Which of 10 crystals that contain phosphorus has an elastic constant C44 of 25 GPa, within 5 GPa? The elastic constant C44 was calculated for one candidate at a time with PBEsol in VASP.

Values of the volume per atom from earlier calculations are available for all candidates and are shown in the table.

| candidate | structure | volume per atom (Å³) |
|---|---|---|
| SrRu2P2 | I4/mmm | 17.8 |
| Al2InAs2P | I-4m2 | 23.6 |
| B4AsP3 | I-42m | 12.0 |
| Al4As3P | R3m | 22.3 |
| GaB2SbP2 | P3m1 | 16.5 |
| Al3Sb2P | I-4m2 | 26.1 |
| Al2Ga3InP6 | P3m1 | 21.1 |
| B2PN | P3m1 | 8.7 |
| GaIn2SbP2 | P3m1 | 26.4 |
| Al4GaInP6 | P3m1 | 21.2 |

In earlier results for crystals that contain phosphorus, crystals with a larger volume per atom have mostly shown a lower elastic constant C44. This observation is used to choose among the candidates. A first calculation on B4AsP3 yields 177 GPa. The next candidate is GaIn2SbP2, selected for its larger volume per atom of 26.4 Å³, since the previous value was too high. Its result is 27 GPa. The result falls within the tolerance, so this crystal is the one that was looked for, and the search ends after two runs.